We searched 16 palladium-doped crystals for a crystal whose change in volume per atom equals 1.50 % to within 0.10 %, calculating one candidate at a time with SevenNet-l3i5 in SevenNet.

For each candidate, the distance to the site's neighbours was already available from earlier calculations and is listed here.

```
candidate   crystal structure                                                                defect  mean distance to neighbours (Å)
Nb3Pt                   Pm-3n                                            Pd-doped, cell of 32 atoms                             2.92
Pt2Rh               CdI2 type  Pd-doped, +1.5% biaxial strain in the (0001) plane, cell of 27 atoms                             2.80
Au                        fcc                                            Pd-doped, cell of 27 atoms                             2.93
ZnO                  wurtzite                                            Pd-doped, cell of 36 atoms                             2.22
HfNi2             cubic Laves                                            Pd-doped, cell of 24 atoms                             2.53
Ni                        fcc                                            Pd-doped, cell of 27 atoms                             2.54
Li2AgSn                 F-43m                                            Pd-doped, cell of 32 atoms                             2.78
CdCu2SnTe4              I-42m                                            Pd-doped, cell of 32 atoms                             2.64
Co3RuSi3Ge                 R3                                            Pd-doped, cell of 32 atoms                             2.65
Hf3N4                   I-43d                                            Pd-doped, cell of 28 atoms                             2.42
InAs              zinc blende                                            Pd-doped, cell of 32 atoms                             2.47
CaCuP                P6_3/mmc                                            Pd-doped, cell of 24 atoms                             2.40
Ta6AgAu                  Pm-3                                            Pd-doped, cell of 32 atoms                             2.90
NiCu                   P4/mmm                                            Pd-doped, cell of 32 atoms                             2.59
IrSb3                    Im-3                                            Pd-doped, cell of 32 atoms                             2.70
TiCo2             cubic Laves                                            Pd-doped, cell of 24 atoms                             2.43
```

For palladium-doped crystals, previous results indicated that a larger distance to the site's neighbours was mostly accompanied by a smaller change in volume per atom. This trend was used to choose the next candidate.

The initial candidate, Pd-doped TiCo2, gave a change in volume per atom of 2.31 %. The next candidate, Pd-doped NiCu, was chosen for its larger distance to the site's neighbours of 2.59 Å, because the previous value was too high. It gave 1.51 %. This crystal was therefore the one sought, and the search ended.